# Searching crystals that contain palladium for a given formation energy

Exercise: which of 10 crystals that contain palladium has a formation energy of -0.32 eV/atom, within 0.03 eV/atom? The formation energy is calculated with PBEsol in VASP, one candidate at a time.

Start from volume per atom, known for each candidate from earlier calculations.

\begin{tabular}{lr}
\hline
candidate & volume per atom (Å³) \\
\hline
Pd8SiGe3 (Pmm2) & 14.44 \\
Fe2Ni4PdPt (Pm) & 11.86 \\
CaPd2 (cubic Laves) & 18.34 \\
CoPdSi2Ge2 (R-3m) & 15.03 \\
In5Ni6Pd (Imm2) & 16.33 \\
InCo3Cu3Ag3Pd2 (P3m1) & 15.19 \\
FeCo2Pd (P4/mmm) & 11.80 \\
CaPd5 (P6/mmm) & 17.48 \\
Al3Pd2 (P-3m1) & 15.78 \\
Ni2PdPt2 (Imm2) & 13.28 \\
\hline
\end{tabular}

Guide: in earlier results for crystals that contain palladium, the formation energy is mostly lower where the volume per atom is larger.

Calculating InCo3Cu3Ag3Pd2 first yields a formation energy of 0.19 eV/atom. To bring the value down, we choose a larger volume per atom. CaPd2 has 18.34 Å³ and gives -0.68 eV/atom. By a straight line through the last two points, the target needs a volume per atom near 17.04 Å³. CaPd5, with 17.48 Å³, is closest among the rest and yields -0.34 eV/atom. This is the one looked for. It agrees with -0.32 eV/atom within the tolerance.